At what biaxial strain in the (0001) plane does the volume per atom of B6PN5 (R3) come to 6.581 Å³ within 0.020 Å³? I determined this with PET-OMat-S calculations in UPET 0.3.1. The available runs cover -3.6, -2.4, -1.2 and 0 % and nothing in between.

My first calculation is at −3.6 %. It gives 6.436 Å³.

With the value too low, I used what is known from physics: stretching a crystal usually gives it more volume. That pointed me to −1.2 %, and the run gave 6.732 Å³.

A straight line through the last two runs reaches the target at about −2.4 %. The nearest setting available is −2.4 %, which gives 6.583 Å³.

That is within the tolerance, so I ended the search here after three runs.